What strain along [0001] under uniaxial stress gives ZnSiN2 (P3m1) the wanted minimum direct gap

Target for ZnSiN2 (P3m1): a minimum direct gap of 1.775 eV, within 0.007 eV. I vary the strain along [0001] under uniaxial stress and calculate each setting with G0W0@PBE in VASP. The geometries come from an earlier relaxation with PBE. The settings available to me are -1, 0, +1 and +2 %, and no others.

At 0 % the first run gives 1.741 eV.

This falls short of the target. I do not yet know the direction, so the second run is at -1 %. Result: 1.776 eV.

The result matches the target of 1.775 eV closely enough, so I end the search.

Interpolated between the runs, the value would be exactly 1.775 eV at roughly -0.97 %.